We want to find the strain along [1-100] under uniaxial stress that brings the minimum direct gap of Ba3Nb2O8 (R-3m) to 5.387 eV, within 0.005 eV. The minimum direct gap is calculated with r2SCAN, using VASP 6.6.1. Calculations can be run only at the following settings: 0, +1.5, +3 and +4.5 %.

At +4.5 %, the first calculation gives 5.295 eV.

The starting setting sat at the edge of what is available, and the value it produced is too low. That leaves only settings on one side. Running +3 % next gives 5.328 eV.

The straight line through the last two points crosses the target at about +0.3 %. Running at 0 %, the closest available setting, gives 5.388 eV.

This is within the tolerance, so the search ends here after three runs.

A complete record of the runs, kept in the order in which they were made, is given below.

```
strain (%),minimum direct gap (eV)
4.5,5.295
3,5.328
0,5.388
```